The mean nearest-neighbour distance of HfMo3N4 (P-3m1) depends on the biaxial strain in the (0001) plane. The aim is a value of 2.175 Å, within 0.001 Å. The runs use SevenNet-0 in SevenNet 0.13.0. Calculations are available only at -4.5, -3, -1.5 and 0 %.

A first calculation at -3 % yields 2.188 Å.

A result that is too high calls for a change of setting. The change is chosen because stretching a crystal usually moves its atoms apart. -4.5 % is taken next. It yields 2.175 Å. The target of 2.175 Å is reached within the tolerance. The search ends after two runs.